Here the question is which of 17 crystals of space group I4/mmm that contain oxygen has a density of 9.0 g/cm³, within 0.3 g/cm³. To answer it, I calculate the density with PBEsol in GPAW 26.7.0, one crystal at a time.

The following list shows the mean atomic mass of all candidates, which is available before the search begins.

| candidate | mean atomic mass (u) |
|---|---|
| Cs2NiO2 | 71 |
| KCuO | 40 |
| KAgO | 54 |
| Ba2PdPbO4 | 82 |
| Ba2CaTi4PbO12 | 45 |
| CsAgO | 86 |
| Ce2BiO2 | 104 |
| BaPdPb2O4 | 90 |
| Nb2O5 | 38 |
| Sr2ZrO4 | 47 |
| PdPb3O4 | 99 |
| Bi2SO2 | 96 |
| Y2MgO4 | 38 |
| Bi2TeO2 | 116 |
| NaAgO | 49 |
| Ba4ZnCu2HgO8 | 67 |
| Rb2NiO2 | 52 |

Earlier results on crystals of space group I4/mmm that contain oxygen link a higher mean atomic mass to a higher density in most cases, and I rely on that when picking candidates. First I calculate NaAgO, which gives 4.8 g/cm³. The result lies below the target. Next I take PdPb3O4, with a higher mean atomic mass of 99 u, and obtain 10.5 g/cm³. From the last two results, a straight line suggests a mean atomic mass near 86 u. I take CsAgO, the nearest of those left at 86 u, and obtain 5.4 g/cm³. If I draw a straight line through the last two results, the target falls at a mean atomic mass of about 95 u. The closest remaining candidate is Bi2SO2, at 96 u, and it yields 9.2 g/cm³. This crystal meets the requirement, so no further candidates need to be checked.